Looking among 12 crystals that contain indium for a band gap of 3.30 eV within 0.10 eV. Band gap is calculated for one candidate at a time, with GLLB-SC in GPAW. Relaxation of the structures was done earlier, with PBE. Mean atomic mass, already known, for each candidate:

| candidate | mean atomic mass (u) |
|---|---|
| GaInN2 (Cm) | 53.14 |
| AlGa2InP4 (Pm) | 50.64 |
| Ga3InN4 (Amm2) | 47.50 |
| ScInN2 (R-3m) | 46.95 |
| Ga7InAs7P (Cm) | 72.39 |
| Al2GaInAsP3 (Pmm2) | 50.79 |
| AlGa3In4As2P6 (Pm) | 64.44 |
| AlGa2InAs2P2 (Pm) | 61.63 |
| AlIn2P3 (I-4m2) | 58.26 |
| Al3In2BN6 (P3m1) | 33.79 |
| GaInO3 (R-3) | 46.51 |
| Ga3InN4 (Cm) | 47.50 |

For crystals that contain indium, earlier results link a higher mean atomic mass mostly to a smaller band gap, which guides the next choice. First candidate: Ga7InAs7P, band gap 0.43 eV. That is too low, so the next candidate has a lower mean atomic mass: ScInN2, with 46.95 u. It gives 3.23 eV. This is the crystal sought, found after two runs.